At which strain along [100] under uniaxial stress does the volume per atom of TaW (Cmmm) come to 16.35 Å³, within 0.02 Å³? Calculations with PBEsol in VASP 6.6.1 are used to answer this. No runs can be made at settings other than -3, -1.5, 0, +1.5 and +3 %.

The initial run is at +3 %. It gives 16.69 Å³. The last result is too high. Given that stretching a crystal usually gives it more volume, the search moves to +1.5 %. This setting yields 16.60 Å³.

A linear estimate based on the last two runs gives roughly -2.7 %. The next run uses -3 %, nearest to that, and yields 16.36 Å³. This run is within the tolerance. No further settings are tried.